The question is which of 11 crystals that contain oxygen has a band gap of 2.228 eV, within 0.100 eV. The band gap is calculated with PBEsol in FLEUR MaX-R8.1, one candidate at a time. Before these runs, all structures were relaxed with r2SCAN. Already known for every crystal is the mean atomic mass, given in the table below.

```
candidate            structure  mean atomic mass (u)
CdBiO3                      R3                    74
LaAlO3                    Imma                    43
HfTi3O8                     Cm                    38
Sr2TiSnO6               P4/mmm                    44
V4AlGaBi2O16                P1                    41
BaTaO3        cubic perovskite                    73
GeSnO4                    Pnc2                    43
YNbO4                     P2_1                    41
MgO                  rock salt                    20
SrPbO3        cubic perovskite                    69
Sr2ZrTiO6               P4/mmm                    41
```

The choice is guided by a trend seen in earlier results for crystals that contain oxygen: a higher mean atomic mass mostly goes with a smaller band gap. The first candidate is Sr2TiSnO6, and its band gap comes out as 1.895 eV. The value falls short, so the choice falls on V4AlGaBi2O16, which has a lower mean atomic mass of 41 u. It gives 1.916 eV. Since the result is below the target, I picked HfTi3O8, with a lower mean atomic mass of 38 u, and got 2.241 eV. This crystal matches 2.228 eV within tolerance, which ends the search.